We looked for the share of Cd replaced by Hg at which CdTe (rock salt) has a volume per atom of 26.263 Å³, to within 0.008 Å³, using LDA in VASP 6.6.1. Only the settings 0, 25, 50, 75 and 100 % were available for the runs.

A first run was made at 50 % and gave 26.371 Å³. Too high. With only one point the direction was unclear, so we ran a second calculation at 100 %, which gave 26.436 Å³. The step had gone in the wrong direction, so we tried 25 % on the other side. The result was 26.330 Å³. The step had been in the right direction but too small. A run further on, at 0 %, gave 26.267 Å³. This was close enough to 26.263 Å³, which ended the search after four runs.